The target is a band gap of 3.0 eV, within 0.1 eV, among 12 crystals of space group R3m. Calculations with PBEsol+D3(BJ) in Quantum ESPRESSO were done for one candidate at a time. The crystal structures had already been relaxed with PBEsol before these calculations were done. The mean atomic mass of each candidate is already known and is listed in the table below.

```
candidate  mean atomic mass (u)
Mg2TeSe                    63.8
AlB4As4N                   38.4
Hg7Se3S4                  126.4
Al7SbAs5P                  51.2
GaAl3As4                   56.3
Hg2TeSe                   151.9
Hg2AsI                    150.8
AlB4Sb4N                   57.1
AlBN2                      16.5
Ca2Zn3O5                   35.6
Zn7Se3S4                   58.8
AlB4P4N                    20.8
```

Earlier results for crystals of space group R3m show that those with a higher mean atomic mass mostly have a smaller band gap, and this was used to guide the choice of candidates.

I began with Ca2Zn3O5, which gives 1.3 eV.

Since the result is too low, I moved to AlBN2, whose mean atomic mass is lower at 16.5 u, and this gives 3.0 eV.

Since this is within the tolerance, the search ended here with the crystal that was being looked for, having needed two runs.